## The defect formation energy across cadmium vacancies in crystals that contain tellurium: finding a match

We search 17 cadmium vacancies in crystals that contain tellurium for a defect formation energy of 2.56 eV, allowing a deviation of 0.05 eV. The calculations, one candidate at a time, use PBE in VASP 6.6.1. From earlier calculations we know the maximum shift of a host atom of each candidate, and these values are collected in the table that follows.

```
candidate   crystal structure                                               defect  max. shift of a host atom (Å)
Cd3TeSeS                 P3m1  Cd vacancy (next to 3 S and 1 Te), cell of 35 atoms                           0.34
Mg2ZnCdTe4               P3m1                         Cd vacancy, cell of 31 atoms                           0.21
Cd6TeSe2S3               P3m1           Cd vacancy (site 1 of 6), cell of 35 atoms                           0.27
Cd4Hg2TeS5                 Cm           Cd vacancy (site 1 of 4), cell of 23 atoms                           0.21
Zn2CdTe3                   Cm           Cd vacancy (site 2 of 2), cell of 35 atoms                           0.33
CdHg2Te2Se               P3m1                         Cd vacancy, cell of 23 atoms                           0.27
MgZnCdTe3                P3m1                         Cd vacancy, cell of 23 atoms                           0.25
Cd3Te2Se                 P3m1          Cd vacancy (next to 4 Te), cell of 23 atoms                           0.31
Zn2Cd2TeS3               Pmm2  Cd vacancy (next to 2 S and 2 Te), cell of 31 atoms                           0.60
ZnCdTe2                   R3m                         Cd vacancy, cell of 27 atoms                           0.34
Cd5HgTe3S3                 Pm           Cd vacancy (site 2 of 5), cell of 23 atoms                           1.24
CdTe              zinc blende                         Cd vacancy, cell of 31 atoms                           0.24
Cd6Te2SeS3               P3m1           Cd vacancy (site 5 of 6), cell of 35 atoms                           0.32
ZnCd4Te3S2                R3m  Cd vacancy (next to 1 S and 3 Te), cell of 29 atoms                           0.37
ZnCdHgTe3                Imm2                         Cd vacancy, cell of 29 atoms                           0.32
Cd5Te4S                   R3m           Cd vacancy (site 4 of 5), cell of 29 atoms                           0.27
ZnCd4TeSe4                R3m           Cd vacancy (site 1 of 4), cell of 29 atoms                           0.41
```

Among cadmium vacancies in crystals that contain tellurium, earlier results show that the defect formation energy is mostly lower when the maximum shift of a host atom is larger, which gives us a sensible order in which to test the candidates. We begin the search with the Cd vacancy in Mg2ZnCdTe4, obtaining a defect formation energy of 2.64 eV. The result lies above the target. Following the rule of thumb, we pick a crystal whose maximum shift of a host atom is larger, namely the Cd vacancy in MgZnCdTe3 (0.25 Å), and obtain 2.56 eV. This crystal is therefore the one we were looking for, and the search ends here.